### A wanted in-plane stress for SiGe2Sn (R3m) by adjusting the biaxial strain in the (0001) plane

Calculations with r2SCAN in VASP 6.6.1 are used to find the biaxial strain in the (0001) plane at which the in-plane stress of SiGe2Sn (R3m) equals 2.202 GPa within 0.500 GPa. Only the settings -3, -1.5, +1.5 and +3 % are available for calculation, and no values in between can be run.

The search begins at −1.5 %, with a result of −2.426 GPa. It is known that more stretching needs more tensile stress. Because the current value is too low, the next run used +3 % and obtained 4.040 GPa.

Drawing a straight line through the last two results puts the target near +1.7 %. The run at +1.5 %, the nearest setting, gives 2.162 GPa. This is within the tolerance. The search is complete after three runs.